Screening crystals of space group I4/mmm by density of states near the Fermi level

Among 8 crystals of space group I4/mmm, I search for a density of states near the Fermi level of 0.29 states/eV per atom within 0.01 states/eV per atom, using LDA (VWN) in FLEUR for one candidate after another. I used structures that had been relaxed beforehand with PBE+D3(BJ). I already have the mean atomic mass for every candidate, as listed here.

\begin{tabular}{lr}
\hline
candidate & mean atomic mass (u) \\
\hline
TiN & 30.9 \\
PdBi2 & 174.8 \\
WN & 98.9 \\
CrN & 33.0 \\
MoN & 55.0 \\
WSi2 & 80.0 \\
WGe2 & 109.7 \\
PdAs2 & 85.4 \\
\hline
\end{tabular}

Earlier results for crystals of space group I4/mmm show that those with a higher mean atomic mass mostly have a lower density of states near the Fermi level. I used this to choose among the candidates.

The first candidate is WN, with a density of states near the Fermi level of 0.40 states/eV per atom.

Too high, so next comes WGe2 with a higher mean atomic mass of 109.7 u, giving 0.29 states/eV per atom.

It matches the target of 0.29 states/eV per atom, so the search ends with this crystal.